On the biaxial strain in the (0001) plane required for a given density of Zn5Se4S (R3m)

The question considered here is which biaxial strain in the (0001) plane gives Zn5Se4S (R3m) a density of 5.14 g/cm³, to within 0.01 g/cm³. It is answered with PBEsol calculations carried out in Quantum ESPRESSO. The set of settings at which calculations were possible is limited to -0.5, 0, +0.5 and +1 %.

The search begins at 0 %, where the value obtained is 5.17 g/cm³. Given that the present result is too high, and given that stretching a crystal usually lowers its density, the appropriate next setting is +1 %. It gives 5.10 g/cm³. On a linear estimate from the last two points, the target should be reached at roughly +0.43 %. At +0.5 %, the nearest setting available, the calculation gives 5.14 g/cm³. The result is therefore within the tolerance, and the search concludes.